Determination of the pressure that yields a prescribed volume per atom in Cs2SiF6 (Fm-3m)

At which pressure does the volume per atom of Cs2SiF6 (Fm-3m) come to 15.460 Å³, within 0.300 Å³? This is determined below with CHGNet 0.3.0 in the chgnet package. The settings considered here are restricted to 0, 2.5, 5 and 10 GPa.

An initial run is made at 2.5 GPa and results in 18.281 Å³. It is known that pressure lowers the volume per atom. With the current value too high, the calculation was therefore repeated at 5 GPa, which yielded 16.973 Å³.

From a straight line through the two most recent results, the target is expected at about 7.9 GPa. The run is made at 10 GPa, the nearest available setting, and gives 15.299 Å³. The result is therefore sufficiently close to the target of 15.460 Å³, and no further runs were needed.